**Setting the share of Cl replaced by Br to reach a wanted maximum zone-centre vibration frequency for RbCl (rock salt)**

Here is a search problem. For RbCl (rock salt), at which share of Cl replaced by Br does the maximum zone-centre vibration frequency come to 106.0 cm⁻¹ within 2.0 cm⁻¹? The runs use PBEsol in Quantum ESPRESSO. Keep in mind that results can be obtained for 0, 25, 50, 75 and 100 % only, so those are the settings we can check.

We start at 0 %. The result is 123.1 cm⁻¹. We began at one end of the range and got a value above the target. The search can only continue in one direction now. Trying 50 % gives 104.8 cm⁻¹. That is within the tolerance of the target, so no further runs are needed. An interpolation between the runs shows that exactly 106.0 cm⁻¹ would come at about 46.7 %.